Determination of the biaxial strain in the (001) plane at which AlInBi2 (P-4m2) attains a target volume per atom

It was to be determined at which biaxial strain in the (001) plane the volume per atom of AlInBi2 (P-4m2) comes to 37.55 Å³ within 0.04 Å³. Calculations were performed with GPAW 26.7.0 at the revPBE level. No runs can be carried out except at 0, +0.8, +1.6 and +2.4 %.

Initially, 0 % was used, and 37.27 Å³ was obtained. So far the result is too low. It is known that stretching a crystal usually gives it more volume. Accordingly, +0.8 % is chosen as the next setting, and 37.57 Å³ is obtained. The tolerance is met, and the search is concluded with two runs in total. Interpolation between the runs places the exact target of 37.55 Å³ at about +0.747 %.